Search among 9 crystals of two elements for a minimum direct gap of 5.165 eV, within 0.200 eV. Each minimum direct gap is calculated separately, with G0W0@PBE in VASP 6.6.1. A relaxation with rVV10 preceded these calculations.

Known beforehand: the mean atomic mass of every candidate.

\begin{tabular}{lr}
\hline
candidate & mean atomic mass (u) \\
\hline
AlN (P6\_3/mmc) & 20.49 \\
GaN (zinc blende) & 41.87 \\
BN (P6\_3/mmc) & 12.41 \\
GeTe (R3m) & 100.11 \\
GaN (P6\_3/mmc) & 41.87 \\
SnS (Pnma) & 75.38 \\
PbCl2 (P6\_3mc) & 92.70 \\
BN (R3m) & 12.41 \\
PbI2 (P6\_3mc) & 153.67 \\
\hline
\end{tabular}

Earlier data on crystals of two elements help here. Those with a higher mean atomic mass tend to have a smaller minimum direct gap. So the mean atomic mass points to the next candidate.

For GaN (zinc blende), the first candidate, the calculation gives 2.413 eV.

The last result is too low. So a crystal with a lower mean atomic mass is next: BN (P6_3/mmc), with 12.41 u. It gives 5.192 eV.

This is the crystal that was sought.